Target: band gap of 2.09 eV ± 0.10 eV among 10 crystals that contain scandium. Candidates are calculated one by one with LDA in CP2K. Already available for all candidates is the mean atomic mass:

```
candidate,structure,mean atomic mass (u)
Sc2Ge2Se5,P-3m1,70.0
ScGaN2,Cm,35.7
ScAlGaInAs4,Pm,69.5
Sc2O3,Pbcn,27.6
YSc6N7,R-3m,32.6
ScN,zinc blende,29.5
Y3Sc2AlN6,P2/m,39.0
Sc2BN3,P3m1,23.8
ScAl3N4,Pm-3m,22.7
Sc2O3,R-3c,27.6
```

For crystals that contain scandium, earlier results link mean atomic mass and band gap: where the mean atomic mass is higher, the band gap is mostly smaller. This sets the order of the search.

Starting with ScN: 2.30 eV. Too high. ScGaN2, whose mean atomic mass is 35.7 u, is higher in mean atomic mass and gives 2.03 eV. This crystal is the one that was looked for, and the search ends.